This section determines, by r2SCAN calculations in VASP, the pressure that brings the lattice parameter c of Ag5Br4F (I4/mmm) to 5.42 Å within 0.01 Å. The set of permitted settings is restricted to 0, 1.5, 3 and 6 GPa.

Run 1: at 0 GPa, result 5.47 Å. The current result is too high, and pressure usually shortens the lattice parameters. The search therefore moves to 1.5 GPa. Result: 5.45 Å. A straight line through the last two runs reaches the target at about 3.8 GPa. The nearest available setting is 3 GPa, which gives 5.42 Å. The tolerance is met, and no further runs are needed. The search took three runs.

A complete record of the runs, in the order carried out, is given below.

```
pressure (GPa)  c (Å)
0                5.47
1.5              5.45
3                5.42
```